We search 13 crystals that contain aluminium for a formation energy of -1.594 eV/atom, within 0.060 eV/atom. Candidates are calculated one by one with PBE in VASP.

The table below shows the mean nearest-neighbour distance of each candidate, as found in earlier calculations.

| candidate | mean nearest-neighbour distance (Å) |
|---|---|
| Cs2AlCuCl6 (P4/mmm) | 2.61 |
| La2AlGaO6 (P4/mmm) | 2.07 |
| YSc4Al2N7 (R3m) | 2.21 |
| VAlSiC (R3m) | 2.17 |
| GaAlAs2 (R3m) | 2.48 |
| AlCuAgPt (Pmmm) | 2.67 |
| MnAlPtSn (F-43m) | 2.83 |
| Al4SbAsP2 (Pmm2) | 2.45 |
| AlGa2B3P3N3 (P31m) | 1.78 |
| GaAlAs2 (C222) | 2.48 |
| Al2CoRu (P4/mmm) | 2.53 |
| AlIn3Sb3As (Pmm2) | 2.75 |
| Al2CuRu (Cmme) | 2.56 |

In crystals that contain aluminium, a larger mean nearest-neighbour distance tends to come with a higher formation energy. Earlier results show this, and it steers the next pick.

1. Starting with AlIn3Sb3As, we obtain -0.149 eV/atom.
2. The value is too high. Next comes YSc4Al2N7, whose mean nearest-neighbour distance is smaller, at 2.21 Å. It gives -1.581 eV/atom.

YSc4Al2N7 gives -1.581 eV/atom and so meets the target. That took two runs.